This study searches 8 crystals of space group Pnma for a minimum direct gap of 4.23 eV within 0.07 eV. Each candidate is evaluated in turn with PBEsol as implemented in SIESTA. All structures had been optimised with r2SCAN before the present calculations.

For each candidate, the mean atomic mass is available in advance and is shown below.

```
candidate  mean atomic mass (u)
ScTa3O9                      56
Li3PO4                       14
ScGaO3                       33
YTa3O9                       60
LiTaO3                       47
LaTa3O9                      64
YGaO3                        41
CuSbS2                       62
```

In the case of crystals of space group Pnma, earlier work shows that a higher mean atomic mass is largely associated with a smaller minimum direct gap, and the search is steered accordingly.

We begin with Li3PO4, for which the minimum direct gap is 5.89 eV. As this exceeds the target, a crystal with a higher mean atomic mass is chosen next: ScGaO3, with 33 u, which gives 4.26 eV. This crystal therefore meets the criterion of 4.23 eV, and the search concludes after two runs.